## Solution sheet: strain along [0001] under uniaxial stress and the Drude plasma energy of PdTe (NiAs type)

We look for the strain along [0001] under uniaxial stress that brings the Drude plasma energy of PdTe (NiAs type) to 6.21 eV. A deviation of 0.02 eV is allowed. The method is PBEsol, in the unnamed plane-wave code. The available settings are -3.6, -2.4, -1.2 and 0 %, and no others.

The first run is at 0 %. It gives 5.97 eV.

Run one used an end setting and came out too low. That leaves settings on one side only. Next is -1.2 %, which gives 6.12 eV.

A linear estimate from the last two runs gives about -1.9 %. The closest setting we can use is -2.4 %. The result is 6.22 eV.

The value lies within the tolerance, so we stop.

The table below lists all runs in the order in which they were made.

```
strain (%)  Drude plasma energy (eV)
0                               5.97
-1.2                            6.12
-2.4                            6.22
```